Target: an effective electron mass of 0.270 mₑ, within 0.020 mₑ, among 16 crystals that contain tellurium. Method: mBJ in VASP 6.6.1, one candidate per run. Structural relaxation was not part of these runs. It had been done before, with PBE. Earlier calculations give the minimum direct gap for every candidate, as the following table shows.

```json
[
  {"candidate": "Al2Ag2TeSe3 (C2)", "minimum direct gap (eV)": 2.057},
  {"candidate": "ZnPbTeSe (P3m1)", "minimum direct gap (eV)": 2.211},
  {"candidate": "BaTeCNCl (P2_1/m)", "minimum direct gap (eV)": 3.339},
  {"candidate": "Cd5Te3Se2 (I-4m2)", "minimum direct gap (eV)": 1.556},
  {"candidate": "Tl6TeO6 (R-3)", "minimum direct gap (eV)": 2.297},
  {"candidate": "Mg2Zn2TeSe3 (Fmm2)", "minimum direct gap (eV)": 2.841},
  {"candidate": "CaZn3Te4 (Amm2)", "minimum direct gap (eV)": 2.218},
  {"candidate": "CsGaTeSe (Fmmm)", "minimum direct gap (eV)": 2.559},
  {"candidate": "CsInTeSe (Fmmm)", "minimum direct gap (eV)": 2.336},
  {"candidate": "NaLiTe2 (P6_3/mmc)", "minimum direct gap (eV)": 0.491},
  {"candidate": "Zn2TeSe (P3m1)", "minimum direct gap (eV)": 1.712},
  {"candidate": "Mg2Zn3Te4Se (R3m)", "minimum direct gap (eV)": 1.771},
  {"candidate": "Cd3TeSeS (Cm)", "minimum direct gap (eV)": 1.188},
  {"candidate": "ZnHgTeSe (P3m1)", "minimum direct gap (eV)": 0.662},
  {"candidate": "ZnCd3Te4 (P-43m)", "minimum direct gap (eV)": 1.800},
  {"candidate": "Zn3Cd4Te7 (Imm2)", "minimum direct gap (eV)": 1.794}
]
```

A guide for the search comes from earlier results for crystals that contain tellurium. Within this group, a larger minimum direct gap mostly goes with a larger effective electron mass.

Starting with BaTeCNCl, the calculated effective electron mass is 1.915 mₑ. The result lies above the target, which points to a smaller minimum direct gap. The next candidate is NaLiTe2, with 0.491 eV, and it gives 0.278 mₑ. That is within the tolerance, so this is the crystal the search was meant to find.